For YScAlN3 (P3m1), the strain along [1-100] under uniaxial stress is varied until the uniaxial stress comes within 0.700 GPa of -3.743 GPa, with each setting calculated in VASP at the LDA level. Only the settings -2.4, -1.2, +1.2 and +2.4 % are available for runs.

The search is started at -2.4 %, where -8.161 GPa is found. The value obtained so far is too low. Since more stretching needs more tensile stress, the next run is made with +1.2 %, which gives 3.482 GPa.

A linear estimate places the target at about -1.0 %. Since -1.2 % is the nearest setting available, the next run is made there, with a result of -3.907 GPa. This is within the tolerance around the target of -3.743 GPa, and the search is ended after three runs.